Which of 11 crystals of three elements has an elastic constant C33 of 97.3 GPa, within 10.0 GPa? The elastic constant C33 is calculated with PBEsol in the unnamed code, one candidate at a time.

The table below lists the mean nearest-neighbour distance of every candidate, taken from earlier calculations.

| candidate | mean nearest-neighbour distance (Å) |
|---|---|
| TiTa3N2 (P3m1) | 2.1343 |
| SrSn2Sb2 (P-3m1) | 3.0565 |
| TiMoN (I-4m2) | 2.0593 |
| Ti2AlMo (P4/mmm) | 2.7085 |
| BaCuSn3 (I4mm) | 2.8187 |
| BaCu2S2 (I4/mmm) | 2.5328 |
| ZnSnO3 (R3c) | 2.0044 |
| Ga3InN4 (P3m1) | 1.9627 |
| Al2NiRh (P4/mmm) | 2.5132 |
| AlGaO3 (R-3c) | 1.8430 |
| TaNiSi4 (R-3m) | 2.3483 |

Earlier results for crystals of three elements show that those with a larger mean nearest-neighbour distance mostly have a lower elastic constant C33. This guides the choice.

For the first candidate, ZnSnO3, the calculation gives 249.5 GPa. Too high. A larger mean nearest-neighbour distance should help, so the next candidate is Al2NiRh, with a mean nearest-neighbour distance of 2.5132 Å. It gives 245.4 GPa. The value exceeds the target, which points to a crystal with a larger mean nearest-neighbour distance. SrSn2Sb2 has 3.0565 Å, and its calculation gives 61.0 GPa. A linear estimate based on the last two results points to a mean nearest-neighbour distance of about 2.9495 Å. We take BaCuSn3, whose mean nearest-neighbour distance of 2.8187 Å is closest among those left, and get 90.4 GPa. The search is therefore complete after four runs, and this crystal is the answer.